The question is which pressure brings the shortest interatomic distance of Na3Sb (P6_3/mmc) to 2.826 Å, within 0.009 Å. It is answered with PBEsol in the unnamed plane-wave code. The data set covers -1, 0, 0.3, 0.7, 1.5, 3, 5, 7.5 and 10 GPa and no other settings.

Run 1 is at 1.5 GPa. The result is 3.005 Å. Because pressure usually brings the atoms closer together, a value that is too high calls for a move to 7.5 GPa. The run with 7.5 GPa gives 2.853 Å. Moving further in the same direction, we run at 10 GPa. This gives 2.807 Å. No available setting works. 7.5 GPa gives a result on one side of 2.826 Å and 10 GPa on the other. They are neighbours. Both miss the tolerance. The nearest result is 2.807 Å, from 10 GPa. Interpolating between the two gives about 8.97 GPa.